We want to find, among 11 crystals of space group P4/mmm that contain nitrogen, a crystal with a density of 4.868 g/cm³, allowing 0.300 g/cm³ either way. The density is calculated one candidate after another with AM05 in SIESTA 5.4.2. The mean atomic mass is already known for every candidate and is listed in the table below.

```
candidate  mean atomic mass (u)
CrInCN                    48.21
Hf5TiN6                   85.36
YAlN2                     35.98
HfNb2N3                   67.72
Zr2CN                     52.12
ScAlN2                    24.99
CrMoN2                    43.99
ZrInCN                    58.02
MgZr2N3Cl                 40.60
HfMoN2                    75.61
SrFeNO2                   37.89
```

To guide the choice, we use what earlier results for crystals of space group P4/mmm that contain nitrogen show, namely that a higher mean atomic mass usually comes with a higher density. First we calculate Zr2CN and obtain a density of 7.041 g/cm³. We are above the target and therefore move to a lower mean atomic mass. For SrFeNO2, at 37.89 u, we find 5.692 g/cm³. A straight line through the last two results puts the target at a mean atomic mass of about 29.20 u. Of the candidates left, ScAlN2 comes nearest with 24.99 u, and it gives 4.163 g/cm³. The straight line through the two latest results meets the target at a mean atomic mass of about 30.94 u. Among the remaining crystals YAlN2, with 35.98 u, is closest, and its result is 4.979 g/cm³. The result meets the condition, so this is the crystal sought, found after four runs.